We now use VASP and r2SCAN to find out at what thickness of a film with (111) faces the density of states near the Fermi level of TiPt3 (Cu3Au type) comes to 0.647 states/eV per atom, allowing a tolerance of 0.010 states/eV per atom. Each calculation has to use one of the settings listed here: 6.8, 9, 11.3 and 13.5 Å.

We begin at 9 Å, which gives 0.483 states/eV per atom. Since the result is too low and one point tells us nothing about the direction, we add a run at 11.3 Å. This gives 0.434 states/eV per atom.

We moved in the wrong direction. Going to the other side, at 6.8 Å, gives 0.653 states/eV per atom. This is within the tolerance, so the search ends here.